**Searching among crystals of the NiAs type for a given elastic constant C11**

To find an elastic constant C11 of 546.6 GPa, within 5.0 GPa, among 9 crystals of the NiAs type, we calculate the elastic constant C11 of single candidates in turn, with PET-OMAD-S in UPET 0.3.1. For each candidate, the table lists the volume per atom from earlier calculations.

```
candidate  volume per atom (Å³)
VN                          8.4
InAu                       22.0
VP                         12.9
RhTe                       19.7
AlAg                       16.1
VAs                        14.7
CoSb                       16.3
CoBi                       18.0
CdS                        20.0
```

To choose the next candidate, we use a trend seen in earlier results for crystals of the NiAs type: where the volume per atom is larger, the elastic constant C11 is mostly lower.

The search opens with CdS. Its elastic constant C11 is 103.9 GPa. The value lies below the target. Moving to a smaller volume per atom, we calculate VN, whose volume per atom is 8.4 Å³, and get 547.6 GPa. We have found it: VN, with 547.6 GPa, after two runs.